## Picking a crystal by its maximum atomic spin moment from among crystals of space group Pnma

Which of 12 crystals of space group Pnma has a maximum atomic spin moment of 1.8 μB, within 0.2 μB? I calculated the maximum atomic spin moment with PBE+U in VASP, one candidate at a time. The table below lists the volume per atom for every candidate, taken from earlier calculations.

| candidate | volume per atom (Å³) |
|---|---|
| GdAu2Sn4 | 25.2 |
| EuIrGe | 20.5 |
| V2TlO4 | 14.2 |
| FeAgF3 | 13.6 |
| NaVPbO4 | 16.1 |
| VZnGeO4 | 12.0 |
| EuInIr | 23.6 |
| Mn2SO4 | 14.5 |
| MnSiPbO4 | 14.7 |
| NiSO3 | 10.8 |
| FeSO4 | 12.4 |
| NaMnNO4 | 10.6 |

Among crystals of space group Pnma, earlier results suggest that a larger volume per atom mostly goes with a larger maximum atomic spin moment. That gave me a way to choose.

The first candidate is FeAgF3, and its maximum atomic spin moment comes out as 3.8 μB.

The result is above the target, so I picked NiSO3, whose volume per atom is smaller at 10.8 Å³. It gives 1.8 μB.

That value is what I was looking for, so the search ends with this crystal.